Task: among 10 crystals of space group Pmm2, find one with a longitudinal speed of sound of 5.85 km/s, within 0.10 km/s. Each candidate is calculated separately with PBEsol in the unnamed code.

Known in advance is the mean atomic mass of each candidate, as listed here:

| candidate | mean atomic mass (u) |
|---|---|
| In6Sb5P | 111 |
| HfTi2TaN4 | 64 |
| ZnCuAgPt | 108 |
| Al2SbAs | 63 |
| NiIrSi2 | 77 |
| NbV5CoRh | 64 |
| TiTa2NbN4 | 70 |
| Ga6Sb5P | 88 |
| Mg3Cd3SeS5 | 54 |
| Al6Sb5P | 67 |

The choice is guided by earlier results for crystals of space group Pmm2, where a lower longitudinal speed of sound is mostly found together with a higher mean atomic mass. The first candidate is TiTa2NbN4, with a longitudinal speed of sound of 7.45 km/s. Too high. A higher mean atomic mass is needed, so Ga6Sb5P (88 u) is next, giving 4.23 km/s. The last two results, joined by a straight line, point to a mean atomic mass of about 79 u. Of those left, NiIrSi2 with 77 u is nearest. It yields 5.88 km/s. That is within the tolerance, so this crystal is the answer, found after three runs.